Matching a target change in volume per atom within point defects in crystals that contain nitrogen

Among 14 point defects in crystals that contain nitrogen, the aim is to find one whose change in volume per atom is 2.810 %, within 0.200 %. Each candidate is calculated in turn with PBEsol using VASP.

Earlier calculations provide the distance to the site's neighbours for all candidates, shown in the table.

| candidate | crystal structure | defect | mean distance to neighbours (Å) |
|---|---|---|---|
| Zr4Ta3VC4N4 | P3m1 | Bi-doped, cell of 32 atoms | 2.464 |
| ScAl2GaN4 | P-42m | Pb-doped, cell of 32 atoms | 2.295 |
| BaCSNCl | P2_1/m | 12.5% As | 1.696 |
| Si2GeN4 | Cc | Cr-doped, cell of 28 atoms | 1.832 |
| P3N5 | Imm2 | Ge-doped, cell of 32 atoms | 1.796 |
| Mg2SiGeN4 | Pc | In-doped, cell of 32 atoms | 2.101 |
| GaAlN2 | P3m1 | Pb-doped, cell of 36 atoms | 2.236 |
| NbW2CN2 | Amm2 | 25% O | 2.241 |
| HfTi5N6 | P2/m | 10% W | 2.139 |
| Ga2AsN | R3m | C-doped, cell of 28 atoms | 2.045 |
| Sn3N4 | P6_3/m | C-doped, cell of 28 atoms | 2.101 |
| GaInSbN | P3m1 | 11.1% Sn | 2.122 |
| Zr3TiN4 | P4/mmm | P-doped, cell of 32 atoms | 2.395 |
| Zr2TiN3 | P-3m1 | 12.5% Hf | 2.222 |

Earlier results for point defects in crystals that contain nitrogen show that those with a larger distance to the site's neighbours mostly have a larger change in volume per atom. This guides the choice of the next candidate.

The calculation for Ge-doped P3N5, the first candidate, gives 1.584 %. That is too low, so a crystal with a larger distance to the site's neighbours comes next: C-doped Ga2AsN, whose distance to the site's neighbours is 2.045 Å. It gives -0.592 %. This step, to C-doped Ga2AsN, went against the rule of thumb and away from the target. The distance to the site's neighbours is therefore not everything, and the search continues. Since the value is too low, the search turns to a larger distance to the site's neighbours, choosing Bi-doped Zr4Ta3VC4N4 (2.464 Å). It gives 2.825 %. Since the value is within the tolerance, this crystal is the answer, and no further crystals need to be checked.